The aim is to find the isotropic strain at which BaAg2GeS4 (I-42m) has an energy above the undeformed crystal of 7.7 meV/atom (tolerance 1.0 meV/atom). Calculations were run with PBEsol in the unnamed plane-wave code. The available settings are limited to +0.75, +1.5, +2.25 and +3 %.

At +0.75 %, the starting point, the result is 2.1 meV/atom. The value so far is too low. Since the energy rises as the crystal is deformed further, the next run used +1.5 %, which gave 8.0 meV/atom. The result falls within the tolerance, which completes the search.